The question is simple to state: what biaxial strain in the (0001) plane gives GaN (wurtzite) a density of 6.194 g/cm³, to within 0.010 g/cm³? Calculations with Tersoff in LAMMPS provide the answer. For this question, I am limited to -3, -2, -1 and 0 %.

I start with a run at 0 % and obtain 6.109 g/cm³. My result is too low at this point. Since stretching a crystal usually lowers its density, the next setting should be −2 %. It gives 6.277 g/cm³. If I draw a straight line through the last two results, it meets the target near −1.0 %. I run the closest available setting, −1 %, and obtain 6.192 g/cm³. The result is close enough to the target, so I end the search after three runs.